The question is at which pressure the minimum optical phonon frequency of AlP (wurtzite) reaches 80 cm⁻¹, within 1 cm⁻¹. This is answered by calculations with PBEsol in Quantum ESPRESSO. Runs can only be performed at the following settings: 0, 2, 4 and 8 GPa.

The initial run was done at 0 GPa and yields 99 cm⁻¹. 2 GPa was taken next, giving 95 cm⁻¹. This follows because the first run, made at an extreme setting, was too high, so only settings on one side were left. The linear estimate based on the last two points is about 9.5 GPa. Since 8 GPa is the nearest setting that can be used, it was run next and yields 80 cm⁻¹. With this, the tolerance is satisfied and the search was stopped.